The aim is to find, among 12 crystals of space group Cc, one with a minimum direct gap of 1.67 eV, within 0.20 eV. Candidates are calculated one by one with GLLB-SC in GPAW 26.7.0. Structures come from a prior relaxation with r2SCAN.

Each candidate's mean atomic mass is known in advance and listed below.

| candidate | mean atomic mass (u) |
|---|---|
| ZnInSiN3 | 41.72 |
| Si5GeN8 | 23.22 |
| Ca2MgTe3 | 81.21 |
| Ga3As2P | 65.00 |
| Na4SnO3 | 32.33 |
| Ga2Se3 | 75.27 |
| Cu2SiSe3 | 65.35 |
| ZnSiAsP | 49.84 |
| SnSeS | 76.58 |
| MgZn3O4 | 35.56 |
| AlB2N3 | 15.10 |
| Ge2SiN4 | 32.77 |

Among crystals of space group Cc, earlier results link a higher mean atomic mass to a smaller minimum direct gap in most cases. The search uses this.

The search starts with ZnInSiN3, which gives 3.08 eV.

Above the target. Next is Ga3As2P, whose mean atomic mass is higher at 65.00 u, giving 1.61 eV.

This crystal is the one sought, and the search ends.